Out of 12 crystals that contain lead, I looked for one with a minimum direct gap of 2.095 eV, within 0.090 eV. Each candidate was calculated in turn using LDA in PySCF. Prior to the calculations reported here, each structure was relaxed with PBE.

The table below gives the mean atomic mass of every candidate, which was known beforehand.

```
candidate,structure,mean atomic mass (u)
NbAlPb2O6,P4/mmm,63.03
Pb2TeS,R-3m,143.51
Li8PbO6,R-3,23.91
HfPbO3,cubic perovskite,86.74
TiSnPb2O6,P4/mmm,67.70
PbZrO3,Amm2,69.28
Pb3Te2Se,P-3m1,159.30
PbTiO3,Amm2,60.61
Pb4SeS3,R-3m,125.49
NbInPb2O6,Amm2,71.81
CsPbBr3,I4/mcm,115.96
HfTiPb2O6,P4/mmm,73.68
```

For crystals that contain lead, earlier results suggest that a higher mean atomic mass usually goes with a smaller minimum direct gap. This trend helped to decide which candidate to try next.

The first candidate is Li8PbO6, and its minimum direct gap comes out as 2.242 eV. The value is above the target, so the next candidate has a higher mean atomic mass. This is PbTiO3 (60.61 u), which gives 2.518 eV. For PbTiO3 the value went the wrong way, which shows that the mean atomic mass does not decide everything. The search carries on from here. Since the result is too high, I moved to HfTiPb2O6, whose mean atomic mass is higher at 73.68 u, and this gives 2.073 eV. This is close enough to 2.095 eV to meet the tolerance, so this crystal is the one that was wanted.